Question: at which biaxial strain in the (0001) plane does the band gap of GaInO3 (R3c) reach 2.336 eV, within 0.020 eV? Calculations with r2SCAN in the unnamed plane-wave code are used to find out. The available settings are -0.8, 0, +0.8 and +1.6 %, and no others can be run.

At 0 % the result is 2.442 eV. With the value above target, the next run goes to −0.8 % to see the trend. It gives 2.533 eV.

The last two runs, joined by a straight line, put the target near +0.93 %. Next is +0.8 %, the nearest available, with 2.339 eV. With 2.339 eV at +0.8 %, the search ends.